**Matching a required Young's modulus among crystals that contain niobium**

Which of 11 crystals that contain niobium reaches a Young's modulus of 329.10 GPa, within 7.00 GPa? Candidates are calculated one after another with PET-OMAD-S in UPET.

Earlier calculations give the formation energy for each candidate:

| candidate | formation energy (eV/atom) |
|---|---|
| NbZn3 (Cu3Au type) | −0.18 |
| TiNbMo2Si8 (Pm) | −0.45 |
| TaNb2P3 (Fdd2) | −1.08 |
| NbAsP (Cm) | −0.67 |
| Ta2Nb2AsP3 (C2) | −0.96 |
| HfNb2Si3 (Cmmm) | −0.44 |
| Ta3NbC4 (I4/mmm) | −0.68 |
| ZrNbW (Imma) | −0.03 |
| Nb3B2C (Amm2) | −0.39 |
| Zr3Nb2N5 (R-3m) | −1.65 |
| Ti3NbSi4 (Pm) | −0.82 |

The choice is guided by earlier results for crystals that contain niobium: where the formation energy is higher, the Young's modulus is mostly lower. TaNb2P3 is calculated first and gives 251.04 GPa. Zr3Nb2N5 follows, chosen for its lower formation energy of −1.65 eV/atom. Result: 327.05 GPa. That meets the target within the tolerance. This crystal is the one sought, and the search ends here.